We want the biaxial strain in the (0001) plane at which the mean nearest-neighbour distance of Hf3Ru3BiAs2 (P3) reaches 2.648 Å, within 0.001 Å, and we find it with MACE-MPA-0 calculations in MACE. The settings we can actually compute are 0, +1.5, +3 and +4.5 %, and that is the full list.

Running first at 0 %, we get 2.633 Å. Right now we are too low. Here the physics helps: stretching a crystal usually moves its atoms apart. That points us to +1.5 %, which gives 2.644 Å.

We move in the right direction, just not far enough. Next comes +3 %, and it gives 2.645 Å. Good direction, too short a step. We go further, to +4.5 %, and get 2.648 Å. That is within the tolerance, so we stop here after four runs.

The table below lists every run from above, in the order we ran them.

```
strain (%)  mean nearest-neighbour distance (Å)
0                                         2.633
1.5                                       2.644
3                                         2.645
4.5                                       2.648
```